Selecting one of the crystals of space group Immm that contain arsenic by its density

The aim of this search is a density of 6.38 g/cm³ within 0.20 g/cm³ among 13 crystals of space group Immm that contain arsenic. The density of each candidate was calculated individually with PBEsol in VASP.

The mean atomic mass of each candidate is already known and is listed in the following table.

| candidate | mean atomic mass (u) |
|---|---|
| InAs | 95 |
| TiAsTe | 83 |
| Li9SbAs2 | 28 |
| Li9Sb2As | 32 |
| NiAsS | 55 |
| Ca3Zn4As4 | 62 |
| Tl2BiAsCl8 | 81 |
| GaBSbAs | 69 |
| AgPt2AsO4 | 80 |
| NiAsTe | 87 |
| Rb2VAsP | 66 |
| Y3AsP2 | 67 |
| Y3As2P | 75 |

For crystals of space group Immm that contain arsenic, earlier calculations show that the density mostly rises with the mean atomic mass: a higher mean atomic mass usually comes with a higher density. This guided my choice. Starting with Y3AsP2, I obtain 4.95 g/cm³. Since the result falls short of the target, the next candidate has a higher mean atomic mass. I took AgPt2AsO4 (80 u) and obtained 10.60 g/cm³. The last two results, joined by a straight line, point to a mean atomic mass of about 70 u. Among those left, GaBSbAs is closest, at 69 u. It yields 6.34 g/cm³. With this result, the crystal meets the target value 6.38 g/cm³, and no further candidates were needed.